Here we search for the biaxial strain in the (111) plane that brings the maximum zone-centre phonon frequency without LO shift of Si (diamond) to 488.6 cm⁻¹, to within 0.7 cm⁻¹. Each trial is a calculation with PBE in VASP. Only 0, +1.5, +3 and +4.5 % are available as settings for the runs, and any answer must be chosen from among them.

We begin with a first run at 0 %, which gives 502.4 cm⁻¹.

Since the first run sat at the edge of the available settings and its value was too high, all remaining candidates lie on one side. Of these, +3 % comes next, and it gives 492.4 cm⁻¹.

From a linear estimate based on the latest two runs, the target should be reached at about +4.1 %. We choose +4.5 % as the nearest setting and obtain 488.8 cm⁻¹.

That result is close enough to the target, 488.6 cm⁻¹, and the search ends after three runs.